**Finding the pressure at which Hf2CoNi2Si4 (Imm2) reaches a target lattice parameter c**

The task is to tune the pressure for Hf2CoNi2Si4 (Imm2) until its lattice parameter c is 9.404 Å, give or take 0.090 Å. Each run is an SCAN calculation in VASP 6.6.1. The setting is limited to a fixed set. It can take 0, 2.5, 5 and 10 GPa, and nothing in between.

We start at 0 GPa. The result is 11.101 Å. The current result is too high. We know that pressure usually shortens the lattice parameters. So we move to 2.5 GPa. The result there is 10.960 Å. The direction is right, so we keep going. At 10 GPa, the result is 9.390 Å. This meets the target of 9.404 Å. The search took three runs.